Biaxial strain in the (0001) plane as a handle on the density of Ti3Nb3Al2C4 (P3m1)

The goal is to find the biaxial strain in the (0001) plane at which the density for Ti3Nb3Al2C4 (P3m1) comes to 5.611 g/cm³, within 0.005 g/cm³. I ran PET-OMAD-S calculations in UPET 0.3.1 at several settings. We can only run at 0, +0.5, +1 and +1.5 %, which means the closest match among those is the best we can report.

First run: +0.5 %, giving 5.646 g/cm³. The current value is too high, and stretching a crystal usually lowers its density. That makes +1 % the sensible next step. It gave 5.609 g/cm³. Good enough, as it's inside the tolerance, and the search ends there. Interpolated between the runs, the setting for exactly 5.611 g/cm³ is about +0.973 %.